Searching crystals of two elements for a wanted formation energy

The goal is to find, among 10 crystals of two elements, one with a formation energy of -0.6295 eV/atom to within 0.0300 eV/atom. We compute the formation energy candidate by candidate, using GAM in VASP. The table below lists the volume per atom of each candidate, known from earlier calculations.

```
candidate         volume per atom (Å³)
TaPt2 (I4/mmm)                  16.410
NbPt (CsCl type)                17.182
PtSi2 (fluorite)                15.589
Pt2Mo (I4/mmm)                  15.727
SiSn3 (I-42d)                   25.516
PbO2 (Pa-3)                     13.778
TaPt (CsCl type)                17.052
RuS2 (rutile)                   17.659
NbPt2 (I4/mmm)                  16.512
WO3 (P4/nmm)                    14.650
```

Earlier results for crystals of two elements show that those with a larger volume per atom mostly have a higher formation energy, so we use that to choose. Our first calculation is for Pt2Mo, which comes to -0.0828 eV/atom. That is too high, so a crystal with a smaller volume per atom comes next: PbO2, with a volume per atom of 13.778 Å³. It gives -0.6276 eV/atom. The crystal PbO2 meets the target with -0.6276 eV/atom, after two runs.